I search for the pressure that gives AlAg (Cmmm) a volume per atom of 15.726 Å³, within 0.080 Å³. The runs use PBE in Quantum ESPRESSO 7.5. The available runs cover 0, 2.5, 5 and 10 GPa, with nothing in between.

I start at 0 GPa and get 17.312 Å³. At this point the result is too high, and pressure lowers the volume per atom. That points to 2.5 GPa, and the run there gives 16.839 Å³. A straight line through the last two results points to about 8.4 GPa. I run 10 GPa, the closest setting available, and it gives 15.756 Å³. That result is close enough to 15.726 Å³, and the search ends after three runs.